I looked for a crystal among 10 crystals of space group R-3m whose mean nearest-neighbour distance is 2.118 Å, allowing 0.040 Å either way, using PBEsol in VASP 6.6.1 on one candidate at a time.

For each candidate the table gives the known mean atomic mass.

```
candidate,mean atomic mass (u)
Hf3MoC4,85
SrMgTe2,92
ZrHf2TaN4,86
ZrTi3N4,36
HfTi3N4,47
Tl2CS,113
ScCuSe2,67
Cs2MgS2O6,41
Ca3CdPt3Pb,128
KN3,20
```

In earlier results for crystals of space group R-3m, the mean atomic mass and the mean nearest-neighbour distance mostly rise together, with a higher mean atomic mass usually meaning a larger mean nearest-neighbour distance. This guides my choice.

The first run, on Tl2CS, gives 2.586 Å.

Too high, so I move to a lower mean atomic mass and pick ScCuSe2 (67 u). The result is 2.345 Å.

Drawing a straight line through the two most recent results, the target corresponds to a mean atomic mass of roughly 24 u. Of the candidates left, KN3 (20 u) is nearest, and its result is 1.597 Å.

Going by a straight line through the last two results, the target lies near a mean atomic mass of 53 u. The closest remaining candidate is HfTi3N4, at 47 u, which gives 2.133 Å.

This crystal meets the target within the tolerance, and I stopped after four runs.